We wish to know the share of Ge replaced by Sn at which the density of Ga2Co3Ge2 (Immm) comes to 8.787 g/cm³, give or take 0.010 g/cm³. Calculations with r2SCAN, carried out in the unnamed plane-wave code, will settle the question. Runs are available at 0, 25, 50, 75 and 100 % only, so the answer must be sought among these settings.

The opening run is made at 25 %, and it returns 8.610 g/cm³.

We are below the target, but with only one point we cannot say which way to move. A run at 0 % gives 8.503 g/cm³.

Drawing a straight line through the two most recent results, we expect the target near 66 %. We therefore run at 75 %, the closest setting to hand, and obtain 8.708 g/cm³.

The last step went the right way but not far enough, so we go further, to 100 %. This gives 8.793 g/cm³.

The value is now close enough to 8.787 g/cm³, and no further runs are needed.